Which of 15 films that contain selenium has an ionisation energy of 6.04 eV, within 0.05 eV? The ionisation energy is calculated with PBEsol+D3(BJ) in GPAW, one candidate at a time. All calculations used structures relaxed earlier with PBE.

The table gives the band gap of every candidate from earlier calculations.

| candidate | crystal structure | film | band gap (eV) |
|---|---|---|---|
| Cd3TeSeS(100) | Imm2 | 6.6 Å | 1.239 |
| Zn2SeS(11-20) | P3m1 | 9.9 Å | 2.050 |
| Cd3Te2Se(10-10) | – | 12 Å, Se at the surface | 1.018 |
| CdSe(11-20) | NiAs type | 10.2 Å | 0.680 |
| InCuSe2(110) | I-42d | 6.2 Å | 0.785 |
| SnSe2(001) | Fd-3m | 11.1 Å | 0.211 |
| BiSeCl(010) | Pnma | 6.2 Å | 1.473 |
| Cd2SeS(11-20) | P3m1 | 8.6 Å | 1.612 |
| LiInSe2(010) | Pna2_1 | 17.1 Å | 1.653 |
| Hg3TeSe2(110) | – | 7 Å, Se at the surface | 0.513 |
| ZnHg2SeS2(11-20) | P3m1 | 8.3 Å | 0.986 |
| MgZnSeS(11-20) | P3m1 | 6.1 Å | 2.625 |
| BaSeS(010) | Cc | 9.8 Å | 1.226 |
| Te5Se(100) | P2 | 11.6 Å | 0.307 |
| InAuTeSe(11-20) | R3m | 9.1 Å | 0.681 |

Among films that contain selenium, those with a larger band gap have mostly had a higher ionisation energy in earlier results, and the search uses this. Cd3Te2Se(10-10) is calculated first and gives 5.57 eV. The result lies below the target, so LiInSe2(010) is tried next, as its band gap is larger (1.653 eV). It gives 6.04 eV. This is within the tolerance, and the search stops at this crystal after two runs.